Among 13 crystals that contain zirconium, which reaches a density of 8.4 g/cm³ to within 0.3 g/cm³? UPET 0.3.1 calculations with PET-MAD-S 1.6, one candidate at a time, will tell. The candidates and their known mean atomic mass:

```
candidate         mean atomic mass (u)
ZrTaC2 (R-3m)                     74.0
La2Zr2O7 (Fd-3m)                  52.0
Zr2W3N5 (P-6m2)                   80.4
Zr3NbN4 (Cmmm)                    52.8
PbZrO3 (P4mm)                     69.3
Zr3Ge4Sn (P3m1)                   85.4
Zr3N2 (R-3c)                      60.3
ZrHf5AlGaN2 (Cm)                 110.8
ZrTi2N3 (P-3m1)                   38.2
Zr3ZnCu2 (Fd-3m)                  77.7
ZrC (P6_3mc)                      51.6
Zr2HfC3 (I4/mmm)                  66.2
ZrTa2Au (Ama2)                   162.5
```

Among crystals that contain zirconium, a higher mean atomic mass has mostly gone with a higher density in earlier results, and the search uses this. The calculation for ZrTi2N3, the first candidate, yields 6.1 g/cm³. Too low, so next comes a crystal with a higher mean atomic mass: Zr2HfC3, at 66.2 u. It gives 8.5 g/cm³. That is the crystal sought. Search complete after two runs.